This section describes a search for the biaxial strain in the (10-10) plane that brings the density of Mn3Ge (P6_3/mmc) to 8.256 g/cm³, within 0.030 g/cm³. All runs use PET-OMat-S in UPET. Calculations are available only at the following settings: 0, +1.2, +2.4 and +3.6 %.

The first run, at 0 %, gives 8.505 g/cm³. At this stage the result is too high. It is known that stretching a crystal usually lowers its density. The search therefore moves to +1.2 %, where the calculated value is 8.257 g/cm³. This value agrees with the target of 8.256 g/cm³ within the tolerance, so no further run is required.